### Screening crystals that contain magnesium by formation energy

Which of 14 crystals that contain magnesium has a formation energy of -1.9386 eV/atom, within 0.0900 eV/atom? We calculated the formation energy for one candidate at a time with LDA in SIESTA 5.4.2.

Each candidate's mean atomic mass, already known, is given below.

| candidate | structure | mean atomic mass (u) |
|---|---|---|
| MgAu | CsCl type | 110.64 |
| Mg2PbP2 | P-4m2 | 63.55 |
| Mg4AsBr3Cl2 | P-62m | 48.28 |
| MgSb2 | I4/mmm | 89.27 |
| Ba2MgWO6 | Fm-3m | 57.88 |
| Mg3Se2S | Imm2 | 43.82 |
| MgPbI2O2 | Pmm2 | 86.22 |
| MgSiI2O2 | Pmm2 | 56.36 |
| MgZnSe2 | Pmc2_1 | 61.91 |
| MgSnSeC | R3m | 58.50 |
| MgGeO3 | Pnma | 28.99 |
| MgPtSb | half-Heusler | 113.72 |
| MgCdSn2Se4 | P2/m | 86.25 |
| Mg2ZnCdSO3 | Pm | 38.31 |

The choice is guided by earlier results for crystals that contain magnesium: in these, a higher mean atomic mass usually comes with a higher formation energy. The search starts with MgPbI2O2, giving -1.5858 eV/atom. Above the target, hence a lower mean atomic mass: MgZnSe2, with 61.91 u, gives -0.9060 eV/atom. The result for MgZnSe2 moved away from the target, against the rule of thumb, so the mean atomic mass is not all that counts. The search continues. A lower mean atomic mass should lower the result, so we calculate Mg2ZnCdSO3, with 38.31 u, and find -1.9084 eV/atom. That identifies the crystal sought, and no further candidates are needed.